## Searching crystals that contain scandium for a target density of states near the Fermi level

This search covers 12 crystals that contain scandium. The goal is a density of states near the Fermi level of 0.68 states/eV per atom within 0.03 states/eV per atom, and candidates are calculated one after another using PBEsol in SIESTA.

The table below lists the mean nearest-neighbour distance of each candidate, taken from earlier calculations.

| candidate | mean nearest-neighbour distance (Å) |
|---|---|
| Na2ScBiSb (P4/nmm) | 3.057 |
| Sc2Ga2As3N (I4/mmm) | 2.358 |
| ScCu2PS2 (I4/mmm) | 2.405 |
| ScZn3B (Pm-3m) | 2.236 |
| ScCd3C (Pm-3m) | 2.468 |
| ScAs (rock salt) | 2.712 |
| ScSe (rock salt) | 2.711 |
| ScC2 (P6/mmm) | 1.886 |
| ScB2 (P6/mmm) | 2.043 |
| ScPb2BiS6 (Fm-3m) | 2.677 |
| ScGaIn2N4 (I-4m2) | 2.179 |
| Sc2AuSn (F-43m) | 2.988 |

Earlier results for crystals that contain scandium show that those with a larger mean nearest-neighbour distance mostly have a higher density of states near the Fermi level. We use this to guide the choice of the next candidate.

1. The calculation for ScCd3C, our first candidate, returns 0.44 states/eV per atom.
2. Too low. We move to a crystal with a larger mean nearest-neighbour distance, namely ScPb2BiS6 (2.677 Å), which gives 0.70 states/eV per atom.

That meets the requirement, and this crystal is the one the search was after. The search took two runs.